# Tuning the volume per atom of SrAg2Si2 (I4/mmm) through the biaxial strain in the (001) plane

For SrAg2Si2 (I4/mmm), I determine with PBEsol calculations in the unnamed plane-wave code the biaxial strain in the (001) plane at which the volume per atom comes to 19.73 Å³ within 0.03 Å³. Calculations were feasible at 0, +1, +2 and +3 % and at no other setting.

The initial run at 0 % gives a value of 19.54 Å³. At this point my result was too low. It is known that stretching a crystal usually gives it more volume, so the next setting I chose was +2 %, and it yielded 19.97 Å³. A linear estimate from the last two points gives about +0.9 %. I therefore run at +1 %, the nearest available setting, and get 19.75 Å³. This matches the target of 19.73 Å³ within the tolerance, so I stopped the search after three runs.